# Which of the crystals of space group P2_13 has the wanted density

The density is to be 6.02 g/cm³, within 0.20 g/cm³, for one of 11 crystals of space group P2_13. Candidates are calculated singly with r2SCAN, using VASP 6.6.1.

Each candidate's mean atomic mass is already available and is listed here.

```
candidate  mean atomic mass (u)
PdBiTe                    147.7
FeSi                       42.0
LiPt                      101.0
PdAsSe                     86.8
PdSbTe                    118.6
MgPt                      109.7
WPbO4                      75.8
RhSi                       65.5
TiGe                       60.2
RuGe                       86.8
PtGe                      133.9
```

Among crystals of space group P2_13, a higher mean atomic mass has mostly gone with a higher density in earlier results, and we use this to choose. Starting with PdSbTe, the calculated density is 8.18 g/cm³. Above target, so the next candidate has a lower mean atomic mass. This is PdAsSe, at 86.8 u, giving 7.46 g/cm³. Since the value exceeds the target, we choose a lower mean atomic mass: TiGe (60.2 u), which gives 6.14 g/cm³. The result agrees with the target of 6.02 g/cm³ within the tolerance, so this is the crystal sought.